A search of films with (11-20) faces for a prescribed ionisation energy

This entry searches 12 films with (11-20) faces for an ionisation energy of 5.40 eV, allowing a deviation of 0.06 eV. Each candidate is calculated separately with LDA in CP2K. Before these calculations, the structures were relaxed with a different method, PBEsol.

Earlier calculations provide the band gap for every candidate. These values are given in the following table.

| candidate | crystal structure | film | band gap (eV) |
|---|---|---|---|
| VGaC2(11-20) | R3m | 6.6 Å | 0.41 |
| ScGaN2(11-20) | R-3m | 4.7 Å | 0.17 |
| Hg5Se2S3(11-20) | R3m | 8.5 Å | 0.77 |
| InAgS2(11-20) | P3m1 | 4.1 Å | 1.85 |
| GeSn2Te2Se(11-20) | P3m1 | 4.3 Å | 0.78 |
| MgZnO2(11-20) | P3m1 | 8.2 Å | 2.01 |
| GaAlSb2(11-20) | R3m | 4.3 Å | 1.18 |
| AlGa3As3P(11-20) | R3m | 6.0 Å | 0.21 |
| Ga4InAs5(11-20) | R3m | 4.1 Å | 1.49 |
| SiGeSn2(11-20) | R3m | 4.3 Å, H-capped | 1.81 |
| AlGa2InSb4(11-20) | P3m1 | 11.0 Å | 0.85 |
| AlGaAsN(11-20) | P3m1 | 3.5 Å | 2.13 |

Among films with (11-20) faces, a larger band gap has generally gone together with a higher ionisation energy in earlier results, and the search makes use of this. The search begins with GaAlSb2(11-20). Its ionisation energy is calculated to be 5.14 eV. Since the value is too low, Ga4InAs5(11-20) is calculated next, its band gap (1.49 eV) being larger. The result is 5.27 eV. Drawing a straight line through the last two points, one expects the target at a band gap of roughly 1.80 eV. SiGeSn2(11-20), with 1.81 eV, lies nearest to this and yields 4.91 eV. Against the expected tendency, SiGeSn2(11-20) lies further from the target. Evidently the band gap does not determine the result alone. The search proceeds. Since the value is too low, AlGaAsN(11-20) is calculated next, its band gap (2.13 eV) being larger. The result is 5.43 eV. The search thus ends with this crystal, whose value matches the target of 5.40 eV within the tolerance.